### Among crystals of four elements, a crystal with the wanted maximum atomic spin moment

We search 15 crystals of four elements for a maximum atomic spin moment of 1.531 μB, within 0.100 μB, and calculate the maximum atomic spin moment for one candidate at a time with PBE in Quantum ESPRESSO 7.5.

From earlier calculations, I already know the mean nearest-neighbour distance of every candidate:

| candidate | structure | mean nearest-neighbour distance (Å) |
|---|---|---|
| FeCoNiPt | Pmmm | 2.583 |
| Ca2LaRuO6 | R-3 | 2.098 |
| TiHClO | Pmm2 | 1.677 |
| BaMnBiSb | I4/mmm | 3.093 |
| TiCrCN | Cm | 2.078 |
| Ba3Ti2TaO9 | P4/mmm | 2.168 |
| NbCrCN | P4/mmm | 2.130 |
| AlCoCuPt | P4mm | 2.514 |
| InCoAgPd3 | P3m1 | 2.692 |
| CoNiRh4S8 | F-43m | 2.233 |
| Li3VNi3O8 | R-3m | 1.960 |
| TaNb2Co8Mo | P-4m2 | 2.487 |
| Mn2NiCuSb2 | R3m | 2.570 |
| MnFeNiPd | Ama2 | 2.577 |
| FeCoNiPd | Pmm2 | 2.540 |

To choose the next candidate, I rely on earlier results for crystals of four elements: those with a larger mean nearest-neighbour distance mostly have a larger maximum atomic spin moment.

For the first candidate, MnFeNiPd, we obtain 3.516 μB.

This is above the target, so we pick a crystal with a smaller mean nearest-neighbour distance next: Li3VNi3O8, with a mean nearest-neighbour distance of 1.960 Å. It gives 0.945 μB.

Drawing a straight line through the last two points, we find the target at a mean nearest-neighbour distance of roughly 2.101 Å. We choose Ca2LaRuO6, whose mean nearest-neighbour distance of 2.098 Å lies closest, and obtain 1.559 μB.

The result falls within the tolerance, so this is the crystal the search is after.